## Finding the biaxial strain in the (001) plane that gives Hf4TiN5 (I4/mmm) a target density

Using PBEsol in VASP 6.6.1, we looked for the biaxial strain in the (001) plane at which the density of Hf4TiN5 (I4/mmm) equals 12.37 g/cm³ to within 0.01 g/cm³. Because runs can only be done at -0.5, 0, +0.5 and +1 %, the question has to be settled at one of these settings.

A first run at -0.5 % comes out at 12.66 g/cm³.

Our current value is too high. Physics points the way here: stretching a crystal usually lowers its density. Following that, we moved to +0.5 % and obtained 12.46 g/cm³.

Drawing a straight line through the last two results puts the target near +0.95 %, so we run at +1 %, the closest setting available, and get 12.37 g/cm³.

That is close enough to the target of 12.37 g/cm³, and no further runs are needed.

Taken together, the calculations above make up the following sequence of runs.

| strain (%) | density (g/cm³) |
|---|---|
| -0.5 | 12.66 |
| 0.5 | 12.46 |
| 1 | 12.37 |